Here's the question. At what share of Sc replaced by Al does the longitudinal speed of sound of ScN (rock salt) reach 10.55 km/s, within 0.09 km/s? We answer it with PBEsol calculations in Quantum ESPRESSO. Runs are possible at 0, 25, 50, 75 and 100 %. That's the full list.

Start with 100 %. It comes out at 11.74 km/s. The first run used the extreme setting. Its value came out too high. That leaves one direction. We try 50 % and get 10.52 km/s. That is within the tolerance. We stop here.